The task: find the strain along [001] under uniaxial stress that gives MgTe (zinc blende) a volume per atom of 33.102 Å³, within 0.010 Å³. We use LDA in CP2K. Only the settings -1, 0, +1 and +2 % are available for a run, and the search stays within them.

The first run, at +2 %, gives 33.208 Å³. At this point the value is too high. The next run uses 0 %, because stretching a crystal usually gives it more volume, and it gives 33.071 Å³.

Between 0 % and +2 % the value crosses the target, so we calculate at +1 % next and find 33.139 Å³. The target of 33.102 Å³ lies between the results for 0 % and +1 %, two neighbouring settings, but neither result falls within the tolerance. The closest is 0 %, with 33.071 Å³. A straight line between the two results reaches the target at about +0.5 %.

We now gather the runs described so far into one table, keeping the order in which they are carried out.

| strain (%) | volume per atom (Å³) |
|---|---|
| 2 | 33.208 |
| 0 | 33.071 |
| 1 | 33.139 |